The aim is to find the pressure at which SiCO4 (C222_1) has a lattice parameter c of 5.97 Å, to within 0.02 Å. The runs use PBE in GPAW. Only a fixed set of settings can be run here: 0, 5, 10 and 15 GPa.

The first run, at 15 GPa, gives 5.86 Å.
We are too low at the moment. Since pressure usually shortens the lattice parameters, 5 GPa is the sensible next step. It comes out at 6.12 Å.
The linear estimate from the last two runs is about 10.8 GPa. The closest available setting is 10 GPa, and it gives 5.97 Å.
This meets the target, and we stop.